The minimum direct gap of B2SbAs (R3m) depends on the strain along [0001] under uniaxial stress. We look for the setting that gives 1.484 eV, within 0.005 eV. Each run uses PBEsol in Quantum ESPRESSO. Only a fixed set of settings is available: -0.75, 0, +0.75 and +1.5 %.

The first run, at -0.75 %, gives 1.389 eV. With the first run placed at the extreme end of the range and its result too low, the search could only move in one direction. 0 % was therefore tried next, giving 1.422 eV. The last two runs give a linear estimate of about +1.41 %. We choose +1.5 %, the closest setting, and find 1.481 eV. This lies within the tolerance of the target, so the search ends.